Calculations with PBEsol in Quantum ESPRESSO are used to find the pressure at which RbI (rock salt) has an effective hole mass of 1.01 mₑ, to within 0.02 mₑ. No settings other than 0, 1, 2 and 4 GPa were considered in the runs.

Starting at 0 GPa, a value of 1.05 mₑ is obtained.

Since the value at the extreme setting was already too high, the search is limited to the settings on one side. 1 GPa is tried next and gives 0.94 mₑ.

No setting meets the target. The neighbouring settings 0 GPa and 1 GPa give results on either side of 1.01 mₑ, but neither lies within the tolerance. The closer of the two is 0 GPa, with 1.05 mₑ. Linear interpolation between them reaches the target at about 0.4 GPa.